Here we have 12 crystals of two elements, and we want the one whose melting point is 1272.9 K, give or take 60.0 K. The melting point of each candidate gets calculated with r2SCAN in VASP, one after the other. A machine-learned potential gave a first melting point, which was then corrected to r2SCAN.

The table below lists the bulk modulus of each candidate, known from earlier calculations.

| candidate | structure | bulk modulus (GPa) |
|---|---|---|
| MgS | wurtzite | 60.89 |
| CdTe | wurtzite | 40.45 |
| Al2Pt | antifluorite | 143.23 |
| MgAu | CsCl type | 93.32 |
| SrS | rock salt | 52.48 |
| SrPd2 | cubic Laves | 91.27 |
| CaO | rock salt | 117.12 |
| CdS | wurtzite | 60.42 |
| AlRu | CsCl type | 224.11 |
| K2Se | antifluorite | 17.72 |
| AlRh | CsCl type | 216.03 |
| CaPd2 | cubic Laves | 104.70 |

Because earlier results for crystals of two elements show a higher bulk modulus mostly paired with a higher melting point, the bulk modulus guides which candidate to try. The first candidate is Al2Pt, and it gives 1809.5 K. The result exceeds the target, and the search turns to a lower bulk modulus. The choice is SrPd2, at 91.27 GPa, which yields 1516.2 K. A straight line through the last two results puts the target at a bulk modulus of about 48.17 GPa. Of the candidates left, SrS is nearest, at 52.48 GPa, and gives 2632.2 K. Here the rule of thumb fails, since SrS ends up further from the target, so something besides the bulk modulus plays a part. The next candidate, K2Se, has a lower bulk modulus of 17.72 GPa, since the last result was too high. It gives 977.2 K. If the change between the last two results were linear, the target would sit at a bulk modulus of about 23.93 GPa. Among those left, CdTe is closest at 40.45 GPa. It gives 1297.3 K. That matches 1272.9 K, so the search ends here after five runs.